The task is to identify which of 11 crystals that contain tellurium has a density of 5.98 g/cm³, within 0.06 g/cm³. The density is calculated with LDA in ABINIT, one candidate at a time.

Known values of the mean atomic mass are listed for each candidate in the table below.

\begin{tabular}{lr}
\hline
candidate & mean atomic mass (u) \\
\hline
Zn2TeS (P-4m2) & 73 \\
Sr4Te3O (Pm-3m) & 94 \\
PbTe (rock salt) & 167 \\
ZnIn2Te4 (I-4) & 115 \\
Sn3TeSeS (P3m1) & 99 \\
InCuTe2 (I-42d) & 108 \\
AlCuTe2 (I-42d) & 86 \\
Ge3TeSeS (P3m1) & 76 \\
ZnTe (zinc blende) & 96 \\
Cd2HgTeS2 (P3m1) & 103 \\
AgTe (zinc blende) & 118 \\
\hline
\end{tabular}

Earlier results for crystals that contain tellurium show that those with a higher mean atomic mass mostly have a higher density. This guides the choice of candidates.

For Ge3TeSeS, the first candidate, the density comes out as 5.80 g/cm³.

Since the result is too low, the search moves to a higher mean atomic mass. The candidate AlCuTe2, whose mean atomic mass is 86 u, gives 5.50 g/cm³.

The value obtained for AlCuTe2 runs counter to the rule of thumb and lies further from the target. Other influences besides the mean atomic mass are thus at work, and the search goes on. Since the result is too low, the search moves to a higher mean atomic mass. The candidate Sn3TeSeS, whose mean atomic mass is 99 u, gives 6.31 g/cm³.

Drawing a straight line through the two most recent results, one expects the target at a mean atomic mass of roughly 94 u. Among those left, Sr4Te3O (94 u) is nearest, and its result is 4.97 g/cm³.

As the result falls short of the target, the next candidate should have a higher mean atomic mass. ZnTe, at 96 u, is chosen and yields 5.95 g/cm³.

Accordingly, this is the crystal sought, and the search is concluded.